To find which of 9 crystals that contain cadmium reaches a band gap of 0.90 eV, to within 0.04 eV, the candidates go through PBE calculations in VASP one at a time.

The following table lists the mean nearest-neighbour distance of the candidates, known from earlier calculations.

\begin{tabular}{lrr}
\hline
candidate & structure & mean nearest-neighbour distance (Å) \\
\hline
Li2CdGeO4 & C222\_1 & 1.883 \\
LiMgCdPd & F-43m & 2.821 \\
CdHgS2 & P4/mmm & 2.768 \\
CaZnCd2O4 & P-42m & 2.104 \\
Mg3Zn2Cd3O8 & Pmm2 & 2.150 \\
AlCd & R-3m & 2.995 \\
CaZn2CdO4 & Amm2 & 2.058 \\
Zn3Cd5SeS7 & R3m & 2.462 \\
CdSn5O6 & Cm & 2.216 \\
\hline
\end{tabular}

Among crystals that contain cadmium, a larger mean nearest-neighbour distance has mostly gone with a smaller band gap in earlier results, and the search uses this to pick candidates.

1. We begin with CdSn5O6. Its band gap comes out as 0.50 eV.
2. The value falls short, which calls for a smaller mean nearest-neighbour distance. Next comes CaZn2CdO4, with 2.058 Å, and it yields 0.86 eV.

The value lies within the tolerance, which makes this crystal the answer to the search.